### Search among crystals of space group P3m1 for a specified value of the minimum direct gap

Among 11 crystals of space group P3m1, the one with a minimum direct gap of 0.549 eV, within 0.080 eV, is sought. The minimum direct gap is calculated for one candidate at a time with vdW-DF3-opt1 in Quantum ESPRESSO. The formation energy of each candidate, known from earlier calculations, is listed in the following table.

```
candidate  formation energy (eV/atom)
PTeI                            −0.13
SrMg2AsP                        −1.03
AlB2SbP2                        −0.02
BiTeI                           −0.51
CaMg2AsP                        −1.02
BaMg2AsP                        −1.01
ZrCdN2                          −0.92
AgGaS2                          −0.48
MgZrN2                          −1.53
ZrZnN2                          −1.12
GaB2SbP2                         0.03
```

Earlier results for crystals of space group P3m1 show that those with a higher formation energy mostly have a smaller minimum direct gap. This was used to guide the choice of candidates.

The search is started with PTeI, which gives 0.845 eV.

This result is too high, so a crystal with a higher formation energy is taken next: GaB2SbP2, with a formation energy of 0.03 eV/atom. It gives 0.446 eV.

A straight line through the last two results places the target at a formation energy of about −0.01 eV/atom. Of the remaining candidates, AlB2SbP2 (−0.02 eV/atom) comes closest and gives 0.555 eV.

This crystal is thus the one sought, and no further candidates were calculated. In total, three runs were made.